Finding the biaxial strain in the (100) plane that gives TaNbW2As8 (Cm) a set mean nearest-neighbour distance

VASP calculations with r2SCAN guide the search. The target is a mean nearest-neighbour distance of 2.5609 Å for TaNbW2As8 (Cm), within 0.0030 Å. We vary the biaxial strain in the (100) plane. Only a fixed set of settings is available: -3, -2, -1 and 0 %.

The search starts at -3 %, with a result of 2.5256 Å. Physics points the way here: stretching a crystal usually moves its atoms apart. With the value too low, we pick -1 %. The result is 2.5621 Å.

This meets the target of 2.5609 Å. The search ends. To hit 2.5609 Å exactly, the setting would be about -1.07 %, by interpolation between the runs.